# Matching a wanted band gap within crystals that contain selenium

Here 9 crystals that contain selenium are checked one at a time for a band gap of 3.4 eV, to within 0.1 eV, using HSE06 in VASP. Before the calculations, each structure was relaxed with PBE.

The mean atomic mass of each candidate is known in advance and listed here.

| candidate | mean atomic mass (u) |
|---|---|
| CaY2Se4 (spinel) | 76.25 |
| Zn2TeSe (Pmc2_1) | 84.33 |
| Hf2Si2SeS (P4mm) | 87.36 |
| NaTiCu3Se4 (P-43m) | 64.15 |
| HfSnSe4 (Cmmm) | 102.18 |
| Cd3Hg3TeSe2S3 (P31m) | 110.06 |
| Sc2AlGaSe6 (R3) | 66.04 |
| Be2SeS (P-4m2) | 32.26 |
| Zn5TeSe4 (I-4m2) | 77.04 |

Among crystals that contain selenium, a higher mean atomic mass has mostly gone with a smaller band gap in earlier results. That guides the choice here.

The search opens with CaY2Se4, whose band gap is 3.1 eV. The result is too low. We move to Sc2AlGaSe6, whose mean atomic mass is lower at 66.04 u, and get 1.8 eV. Against the rule of thumb, Sc2AlGaSe6 ends up further from the target. The mean atomic mass is not the only thing that matters here. Since the result is too low, we turn to Be2SeS, which has a lower mean atomic mass (32.26 u). It gives 3.4 eV. This is the crystal we were looking for, so the search stops here.